Which of 9 crystals of three elements has an elastic constant C12 of 136.62 GPa, within 3.00 GPa? We calculate the elastic constant C12 with optB86b-vdW in VASP, one candidate at a time.

Before we start, it helps to look at the mean nearest-neighbour distance of each candidate, which is known from earlier calculations.

| candidate | mean nearest-neighbour distance (Å) |
|---|---|
| LiAl2Rh (Heusler) | 2.60 |
| YScN2 (P4/mmm) | 2.35 |
| Sc2InN3 (P-3m1) | 2.26 |
| Ca3SnO (Pm-3m) | 2.60 |
| Sc4Al3Ru (Im-3m) | 2.87 |
| In4PN3 (P-43m) | 2.25 |
| Ru3GaC (Pm-3m) | 2.17 |
| GaAgTe2 (P-4m2) | 2.70 |
| GaAgSe2 (P-4m2) | 2.50 |

A useful pattern from earlier results: among crystals of three elements, a larger mean nearest-neighbour distance mostly comes with a lower elastic constant C12. We will use this as a guide.

1. First up is Sc4Al3Ru, for which we obtain 80.45 GPa.
2. We are below the target, so we go to GaAgSe2, whose mean nearest-neighbour distance of 2.50 Å is smaller. This gives 30.08 GPa.
3. Against our expectation, GaAgSe2 gives a result further from the target. Clearly more than the mean nearest-neighbour distance matters here, and we carry on. Since the value falls short, we look for a smaller mean nearest-neighbour distance. Ru3GaC has 2.17 Å, and its result is 135.29 GPa.

This lies within the tolerance, so the search ends with this crystal.